Task: find the pressure at which Li (bcc) has a mean nearest-neighbour distance of 2.8503 Å (tolerance 0.0080 Å). Calculations are run with PBEsol in VASP. No settings other than 0, 1, 2 and 3 GPa can be run.

A first run at 1 GPa gives 2.9025 Å. The value so far is too high. Since pressure usually brings the atoms closer together, the next setting was taken on the side this indicates: 2 GPa, which gave 2.8498 Å. The value is within the tolerance, and the search was stopped here, after two runs. Interpolation between the runs puts the exact value of 2.8503 Å at about 1.99 GPa.